Calculations with LAK in VASP are used to find a suitable biaxial strain in the (001) plane for Si (diamond). The target is a density of 2.328 g/cm³. The tolerance is 0.005 g/cm³. The available settings are limited to -1.2, 0, +1.2 and +2.4 %.

Run one uses 0 %. It yields 2.291 g/cm³.

The current value is too low. It is known that stretching a crystal usually lowers its density. The search therefore moves to −1.2 %, which gives 2.329 g/cm³.

This value lies within the tolerance. The search is complete after two runs.